### Screening crystals with the Heusler structure for a target Fermi velocity

Which of 8 crystals with the Heusler structure has a Fermi velocity of 6.0 ×10⁵ m/s, within 0.2 ×10⁵ m/s? We calculate the Fermi velocity one candidate at a time with PBEsol in Quantum ESPRESSO. Earlier calculations provide the following volumes per atom for the candidates.

| candidate | volume per atom (Å³) |
|---|---|
| TaNbMo2 | 16.269 |
| NbCo2Ag | 13.198 |
| HfInCu2 | 15.658 |
| TaMn2Al | 12.993 |
| ScAlAg2 | 17.236 |
| ZrNi2Sb | 15.162 |
| MgZnAg2 | 16.184 |
| NiAg2Sn | 16.235 |

For crystals with the Heusler structure, earlier results suggest that the Fermi velocity is mostly higher where the volume per atom is larger, and the search follows this trend.

We start with HfInCu2, which gives 7.5 ×10⁵ m/s.

The value is above the target. The next candidate should have a smaller volume per atom. ZrNi2Sb has 15.162 Å³, and it gives 6.0 ×10⁵ m/s.

The target is met by ZrNi2Sb, with 6.0 ×10⁵ m/s, after two runs.